Candidates: 13 crystals that contain nitrogen. Wanted: a band gap of 2.05 eV, tolerance 0.20 eV. The band gap is computed candidate by candidate with HSE06 in the unnamed plane-wave code.

The mean nearest-neighbour distance of each candidate is known from earlier calculations. The table below lists them.

| candidate | structure | mean nearest-neighbour distance (Å) |
|---|---|---|
| HfMo3N4 | I4/mmm | 2.146 |
| GaN | P4_2/mnm | 1.917 |
| Al3GaP2N2 | I4/mmm | 2.290 |
| Al2In3N5 | R3m | 2.001 |
| Li2SeC2SN2 | Pm | 1.494 |
| TiNb2CN2 | I4/mmm | 2.110 |
| TaZn2N3 | Cmc2_1 | 1.958 |
| TaWMo2N4 | Amm2 | 2.161 |
| AgAsN2 | I-42d | 1.936 |
| Y3Sc2GaN6 | C2/m | 2.251 |
| Ta2WMoN4 | Amm2 | 2.183 |
| Al4GaN5 | R-3m | 2.028 |
| Ti2N | rutile | 2.056 |

Known trend for crystals that contain nitrogen: as mean nearest-neighbour distance rises, band gap mostly falls. The choice of candidates follows this.

First: Al2In3N5. Result: 1.34 eV. Too low. So the next pick has a smaller mean nearest-neighbour distance. AgAsN2, with 1.936 Å, gives 1.95 eV. This crystal fits. The search is complete after two runs.